Identification of a crystal with a given minimum direct gap among crystals of four elements

The question considered here is which of 12 crystals of four elements has a minimum direct gap of 3.098 eV, within 0.100 eV. The minimum direct gap is calculated for one candidate at a time with HSE06@PBE in GPAW. These calculations start from structures that had been relaxed with LDA. The candidates, together with their known mean atomic mass, are as follows:

```
candidate,mean atomic mass (u)
MgZnSeS (P3m1),50.18
NaLaSn2O6 (Pmm2),49.53
K2TaNbO6 (Fm-3m),44.80
Rb2Zn3TeN2 (P6/mmm),65.34
Al2GaInSe6 (Cm),71.23
NaLaZr2O6 (Amm2),44.03
Al2Ga3InN6 (Cm),38.50
Zn4TeSe2S (Amm2),72.39
Na2TaNbO6 (P4/mmm),41.58
Mg6ZnCdS8 (Cmmm),36.26
AlGa2InSb4 (Cm),96.04
RbKSn2O3 (R-3m),58.57
```

The choice follows a trend seen in earlier results for crystals of four elements, in which a higher mean atomic mass mostly goes with a smaller minimum direct gap. Starting with RbKSn2O3, one obtains a minimum direct gap of 1.547 eV. The value lies below the target. The search therefore turns to Al2Ga3InN6, whose mean atomic mass of 38.50 u is lower, and obtains 3.248 eV. According to a linear estimate, a mean atomic mass of approximately 40.27 u should meet the target. The nearest of the remaining crystals is Na2TaNbO6, whose mean atomic mass is 41.58 u, and the calculation gives 3.975 eV. The outcome for Na2TaNbO6 departs from what the mean atomic mass would suggest, moving away from the target. With this in mind, the search is continued. Since the value is too high, MgZnSeS is calculated next, its mean atomic mass (50.18 u) being higher. The result is 3.146 eV. The target is reached by MgZnSeS, with 3.146 eV. A total of four runs was needed.